Here we search 12 crystals of two elements for one with a maximum zone-centre phonon frequency without LO shift of 164.90 cm⁻¹, accepting a deviation of 10.00 cm⁻¹. The calculations, made one candidate at a time, use N12 in VASP.

Before we begin, it is helpful to see the mean nearest-neighbour distance of each candidate. The values in the table come from earlier calculations.

```
candidate    structure  mean nearest-neighbour distance (Å)
CdSe       zinc blende                                2.645
InAs       zinc blende                                2.633
VSe2            rutile                                2.389
Ta2Mo3          I4/mmm                                2.731
Cu3Pd           I4/mmm                                2.593
K2O             rutile                                2.634
GaSb       zinc blende                                2.649
Au3Pd           I4/mmm                                2.852
CaS2              Immm                                2.344
PbSe         rock salt                                3.072
CaO          rock salt                                2.378
BaS2              Immm                                2.441
```

For crystals of two elements, earlier results suggest a simple rule: where the mean nearest-neighbour distance is larger, the maximum zone-centre phonon frequency without LO shift is mostly lower. We let this rule guide the search.

For the first run we choose CaO, and obtain 266.53 cm⁻¹. We are above the target, so we look for a larger mean nearest-neighbour distance. The choice falls on InAs, with 2.633 Å, which gives 209.01 cm⁻¹. From a straight line through the last two results we estimate a mean nearest-neighbour distance of about 2.829 Å. The best match among the remaining crystals is Au3Pd (2.852 Å), for which we find 169.58 cm⁻¹. Since the value lies within the tolerance, this is the crystal we set out to find. In total the search required three runs.